### Search over pressure for the target density of Ta2Co3Mo3 (Amm2)

For Ta2Co3Mo3 (Amm2), we vary the pressure and calculate the density with PBE in VASP until it meets 12.07 g/cm³, within 0.03 g/cm³. Our setup supports runs at 0, 2.5, 5, 7.5 and 10 GPa only.

At 0 GPa, the first calculation yields 11.79 g/cm³.

The current result is too low, and pressure raises the density. The next run therefore uses 5 GPa and yields 12.05 g/cm³.

This value falls within the tolerance, and the search concludes.